Screening crystals that contain ruthenium by density of states near the Fermi level

Among 11 crystals that contain ruthenium, we look for a density of states near the Fermi level of 0.273 states/eV per atom within 0.040 states/eV per atom, running r2SCAN calculations in VASP for one candidate at a time. Earlier calculations give the mean nearest-neighbour distance for each candidate, as the table lists.

```
candidate          structure  mean nearest-neighbour distance (Å)
Ru2Mo            cubic Laves                                 2.64
TaNbCo2Ru2              Imm2                                 2.56
NbRu                    R-3m                                 2.76
RuMoSi          half-Heusler                                 2.50
KLaRu2O6              P4/mmm                                 2.12
LiGa2Ru              Heusler                                 2.60
NiPtRu2                P-6m2                                 2.57
NaLaRu2O6               Imm2                                 2.06
PdRu                    R-3m                                 2.71
RuW                   P4/nmm                                 2.70
BaRuO3      cubic perovskite                                 2.18
```

The choice follows a trend from earlier results for crystals that contain ruthenium: where the mean nearest-neighbour distance is larger, the density of states near the Fermi level is mostly higher. We start with PdRu, which gives 1.329 states/eV per atom. To bring the value down, we take KLaRu2O6, a crystal with a smaller mean nearest-neighbour distance of 2.12 Å. The result is 0.201 states/eV per atom. A linear estimate from the last two results suggests a mean nearest-neighbour distance of roughly 2.16 Å. The closest remaining candidate is BaRuO3, with 2.18 Å, whose calculation yielded 0.256 states/eV per atom. The result identifies this crystal as the one sought, which completes the search.